Problem: at which strain along [110] under uniaxial stress does the transverse strain of CoNiSi4 (I4_1/amd) reach -0.23 %, within 0.05 %? Calculations with PBE in VASP answer this. Admissible settings: -1.6, -0.8, +0.8 and +1.6 %. No intermediate values can be computed.

The first run, at -0.8 %, gives 0.24 %. The current result is too high. It is known that a crystal that is stretched in one direction usually shrinks across it. The search therefore moves to +1.6 %, which yields -0.41 %.

A line through the last two points meets the target at about +0.94 %. The run at +0.8 %, the nearest setting, yields -0.21 %. The deviation from the target -0.23 % is within the tolerance. The search ends here.